At which strain along [001] under uniaxial stress does the volume per atom of Si2GeN4 (Pm) reach 11.672 Å³, within 0.007 Å³? We answer this with GFN1-xTB calculations in tblite 0.8.0. We can only run the calculation at -3, -2, -1 and 0 %. No other settings are available.

Our first calculation is at 0 %. It yields 11.816 Å³. From physics we know that stretching a crystal usually gives it more volume. The current value is too high, so we move to -2 %. The result is 11.723 Å³. A linear estimate puts the target at about -3.1 %. We choose the nearest setting, -3 %. The run gives 11.676 Å³. This is close enough to 11.672 Å³. The search ends after three runs.